Target: a formation energy of 0.5555 eV/atom for Si3Ge2Sn3C4 (Cm), within 0.0200 eV/atom. The setting varied is share of Sn replaced by Pb, and each run uses r2SCAN in GPAW. The available settings are limited to 0, 33.3, 66.7 and 100 %.

The search starts at 33.3 %, which gives 0.6096 eV/atom. The value is too high. With only one run the direction is unknown, so a second run follows at 66.7 %, giving 0.6220 eV/atom.

Reversing direction, the next run at 0 % returns 0.5173 eV/atom. No setting meets the target. 0 % and 33.3 % are neighbours, and 0.5555 eV/atom lies between their results, but neither is within the tolerance. The closest is 0 %, at 0.5173 eV/atom. A straight line between the two reaches 0.5555 eV/atom at about 14 %.